For NbS2 (single layer), we look for the biaxial strain in its plane giving a work function of 6.27 eV, accepting results within 0.01 eV. The calculations use PBE in CP2K 2026.2. No intermediate settings are available, as runs are limited to 0, +1.5, +3 and +6 %.

A first calculation at +6 % returns 6.37 eV. The first run used a setting at the end of the available range, and its result was too high. Only settings on one side therefore remain, and the next to try is +3 %, which gives 6.31 eV. The last two runs, joined by a straight line, point to about +1.0 %. Running at the nearest available setting, +1.5 %, gives 6.27 eV. With this value inside the tolerance, the workflow finishes.

The following table records each of the runs in turn, from first to last.

| strain (%) | work function (eV) |
|---|---|
| 6 | 6.37 |
| 3 | 6.31 |
| 1.5 | 6.27 |